A search by formation energy among crystals of space group P4mm

Question: which of 15 crystals of space group P4mm has a formation energy of -2.546 eV/atom, within 0.100 eV/atom? The formation energy is calculated with MACE-MPA-0 in MACE, one candidate at a time.

Each candidate has a known mean nearest-neighbour distance from earlier work. The values are these:

```json
[
  {"candidate": "MnZnAlCu", "mean nearest-neighbour distance (Å)": 2.60},
  {"candidate": "LiTi4CuAg2", "mean nearest-neighbour distance (Å)": 2.75},
  {"candidate": "Mn2Al2GaGe", "mean nearest-neighbour distance (Å)": 2.53},
  {"candidate": "LiNbO3", "mean nearest-neighbour distance (Å)": 1.94},
  {"candidate": "CdCoNiGe", "mean nearest-neighbour distance (Å)": 2.53},
  {"candidate": "InAg9SnSb", "mean nearest-neighbour distance (Å)": 3.01},
  {"candidate": "YSc2GaN4", "mean nearest-neighbour distance (Å)": 2.15},
  {"candidate": "CoNiCu2", "mean nearest-neighbour distance (Å)": 2.49},
  {"candidate": "Ba2ZrTiO6", "mean nearest-neighbour distance (Å)": 2.20},
  {"candidate": "NaRu2BiO6", "mean nearest-neighbour distance (Å)": 2.08},
  {"candidate": "MnCoNi9Pt", "mean nearest-neighbour distance (Å)": 2.51},
  {"candidate": "InCu9SnSb", "mean nearest-neighbour distance (Å)": 2.73},
  {"candidate": "Th2SbIO2", "mean nearest-neighbour distance (Å)": 2.70},
  {"candidate": "NbAlCoRh", "mean nearest-neighbour distance (Å)": 2.56},
  {"candidate": "Zr2Ge2SeO", "mean nearest-neighbour distance (Å)": 2.59}
]
```

Among crystals of space group P4mm, earlier results link the two properties. When the mean nearest-neighbour distance is larger, the formation energy is mostly higher. The choice follows this.

The first candidate is CdCoNiGe. Its formation energy comes out at -0.068 eV/atom.

Since the result is too high, the next candidate has a smaller mean nearest-neighbour distance. This is LiNbO3, with 1.94 Å. Its result: -2.589 eV/atom.

This crystal matches the target -2.546 eV/atom. The search stops after two runs.